Which of 10 crystals that contain lead has a band gap of 1.256 eV, within 0.100 eV? To answer this, candidates are calculated one after another using PBEsol in ABINIT. Earlier calculations give the following values of mean nearest-neighbour distance for the candidates.

```
candidate           mean nearest-neighbour distance (Å)
K2PbClF6 (Fm-3m)                                  2.400
Ba2HfPbO6 (P4/mmm)                                2.253
Rb2PbClF6 (Fm-3m)                                 2.408
KPbIBrCl (Pmmm)                                   3.140
Na2PbClF6 (Fm-3m)                                 2.389
SiGe2Pb3 (P3m1)                                   2.711
CaPbF4 (R-3m)                                     2.384
HfSnPb2O6 (R3m)                                   2.118
RhPb (P6/mmm)                                     2.772
BaTi2PbO6 (I4mm)                                  2.040
```

Earlier results for crystals that contain lead show that those with a larger mean nearest-neighbour distance mostly have a smaller band gap, and this guides the choice of candidates.

1. A first calculation, for CaPbF4, returns 4.515 eV.
2. Since the result is above the target, KPbIBrCl is chosen next for its larger mean nearest-neighbour distance of 3.140 Å. Its result is 1.206 eV.

With this the search is complete after two runs: this is the crystal required.